# A search through crystals that contain lithium for a wanted value of density

The task is to find, among 13 crystals that contain lithium, one whose density is 5.599 g/cm³ to within 0.100 g/cm³. Each candidate is calculated in turn with MACE-MPA-0 in MACE 0.3.16.

The mean atomic mass is already known for every candidate, as listed below.

| candidate | structure | mean atomic mass (u) |
|---|---|---|
| Li2PbO3 | C2/c | 44.85 |
| Li3Hg | Fm-3m | 55.35 |
| Ca2LiGaO4 | P4/mmm | 27.60 |
| LiAlSn2O6 | R3 | 36.73 |
| LiSiPb | P6_3/mmc | 80.74 |
| LiFeO2 | R3m | 23.70 |
| NaLiAl2Se4 | C222_1 | 49.97 |
| LiAg3Rh2O6 | C2/m | 52.70 |
| Li2Ta4O11 | R-3c | 53.75 |
| LiAgI2O6 | P3 | 46.46 |
| LiInSi | half-Heusler | 49.95 |
| CaLi2Si | P4/mmm | 20.51 |
| NaLiTa2O6 | Cmmm | 48.78 |

We can be guided by a trend seen before in crystals that contain lithium: those with a higher mean atomic mass mostly have a higher density. A calculation for LiFeO2 comes first and yields 3.915 g/cm³. Too low. We therefore choose LiAlSn2O6, whose mean atomic mass is higher (36.73 u), and find 5.581 g/cm³. That matches the target of 5.599 g/cm³, and the search is complete.